The question considered is which share of P replaced by N brings the volume per atom of Ga2AsP (P3m1) to 16.589 Å³, with a tolerance of 0.200 Å³. It is answered by r2SCAN calculations in the unnamed code. Calculations are available only at the following settings: 0, 33.3, 66.7 and 100 %.

The run at 66.7 %, the first of the series, gives 18.051 Å³. This is above the target. Since one run does not show which direction to take, a second run is made at 33.3 %, giving 19.639 Å³.

From the last two points, a linear estimate puts the target at roughly 97 %. The nearest setting is 100 %, where the result is 16.686 Å³. As the result falls within the tolerance, the search is complete.